A search of crystals of space group F-43m that contain nitrogen for a given minimum direct gap

Target: a minimum direct gap of 3.712 eV, within 0.100 eV, among 8 crystals of space group F-43m that contain nitrogen. Method: HSE06@PBE in GPAW 26.7.0, one candidate per run. Structural relaxation was not part of these runs. It had been done before, with PBEsol.

The mean atomic mass of each candidate is already known and is listed below.

| candidate | mean atomic mass (u) |
|---|---|
| GeSn5N8 | 55.6 |
| SiGe5N8 | 35.9 |
| HfSi5N8 | 30.8 |
| ZrSi5N8 | 24.6 |
| Si5PbN8 | 32.8 |
| HfSn5N8 | 63.1 |
| Hf5GeN8 | 76.9 |
| Si5GeN8 | 23.2 |

Earlier results for crystals of space group F-43m that contain nitrogen show that those with a higher mean atomic mass mostly have a smaller minimum direct gap. This guides the choice of the next candidate.

ZrSi5N8 is calculated first, and its minimum direct gap is 4.787 eV. Since the value is too high, the next crystal should have a higher mean atomic mass. The choice is SiGe5N8, at 35.9 u, and it yields 3.172 eV. Assuming a linear relation through the last two results, the target corresponds to a mean atomic mass of about 32.1 u. The remaining candidate closest to this is Si5PbN8, with a mean atomic mass of 32.8 u, and it yields 3.678 eV. Si5PbN8 meets the target of 3.712 eV with 3.678 eV, after three runs.